The question here is at which strain along [001] under uniaxial stress the density of SiO2 (C222_1) reaches 2.135 g/cm³, within 0.004 g/cm³. We answer it with PBE calculations in ABINIT 10.8.3. The choice is limited to -2, -1, 0, +1 and +2 %. Runs at other settings are not possible.

The search begins at 0 %, with a result of 2.116 g/cm³. The result so far is too low, and stretching a crystal usually lowers its density. On that basis the search continues with -2 %, which returns 2.161 g/cm³. From the last two runs, a linear estimate gives about -0.8 %. At -1 %, the nearest available setting, the result is 2.137 g/cm³. That is close enough to the target of 2.135 g/cm³, and the search stops after three runs.